**VGa (Cmcm): the biaxial strain in the (001) plane for a given maximum zone-centre phonon frequency without LO shift**

The task is to find the biaxial strain in the (001) plane at which VGa (Cmcm) has a maximum zone-centre phonon frequency without LO shift of 321.1 cm⁻¹, within 1.0 cm⁻¹. The calculations use PBEsol in the unnamed code. Results can be obtained at -1.5, -0.75, 0, +0.75 and +1.5 % only.

The first run, at 0 %, gives 314.8 cm⁻¹. The result is too low, and one run cannot show the direction. So the next run is at -1.5 %, which gives 327.8 cm⁻¹. The linear estimate from the last two runs is about -0.73 %. The next run uses the nearest available setting, -0.75 %, and gives 321.2 cm⁻¹. This is within the tolerance of the target. The search ends with three runs in total.